Goal: a strain normal to the plane of -1.6 % (within 0.2 %) for MgSn5O6 (P4mm), reached by changing the biaxial strain in the (001) plane. Calculations were done with PBE+D3(BJ) in VASP. The possible settings were -1.5, -0.75, +0.75 and +1.5 %, and runs were restricted to these.

The first run, at -1.5 %, gave 1.5 %. Because a crystal that is stretched in a plane usually gets thinner across it and the last result was too high, the next setting followed directly: -0.75 %. Its run gave 0.8 %. The last two runs, joined by a straight line, pointed to about +1.82 %. The next run was at +1.5 %, the nearest available setting, and gave -1.6 %. The value was within the tolerance, so we stopped after three runs.